A sequence of runs with BLYP in VASP is carried out to identify the biaxial strain in its plane at which the mean nearest-neighbour distance of HfSiTe (single layer) equals 2.854 Å within 0.002 Å. The settings considered here are restricted to 0, +0.5, +1 and +2 %.

A first calculation at 0 % gives 2.822 Å. It is known that stretching a crystal usually moves its atoms apart. With the current value too low, the calculation was therefore repeated at +1 %, which yielded 2.838 Å. From a straight line through the two most recent results, the target is expected at about +2.00 %. The run is made at +2 %, the nearest available setting, and gives 2.853 Å. The required setting is +2 %, for which 2.853 Å is found.